## Finding the strain along [100] under uniaxial stress at which Ga2TeS2 (I4_1md) reaches a given volume per atom

At which strain along [100] under uniaxial stress does the volume per atom of Ga2TeS2 (I4_1md) reach 25.957 Å³, within 0.050 Å³? Calculations with r2SCAN in the unnamed plane-wave code answer this. We can run at -3, -1.5, 0, +1.5 and +3 % and at no other setting.

The first run, at 0 %, gives 26.063 Å³. So far the result is too high, and stretching a crystal usually gives it more volume. The search therefore moves to −1.5 %, with 25.814 Å³. Neither −1.5 % nor 0 %, which are neighbours among the available settings, gives a result within tolerance, although 25.957 Å³ lies between the two. The nearest result is 26.063 Å³, from 0 %. Interpolating linearly gives about −0.6 %.